The aim is to find the thickness of a film with (001) faces at which Na3PS4 (I-43m) has a minimum direct gap of 2.475 eV (tolerance 0.020 eV). Calculations were run with PBEsol in VASP. The available settings are limited to 6.9, 10.4, 13.8 and 17.3 Å.

The search begins at 6.9 Å, which yields 2.697 eV. The first run used a setting at one end of the available range, and its value was too high. Only settings on one side therefore remain, and the next is 10.4 Å, which gives 2.463 eV. The result falls within the tolerance, which completes the search.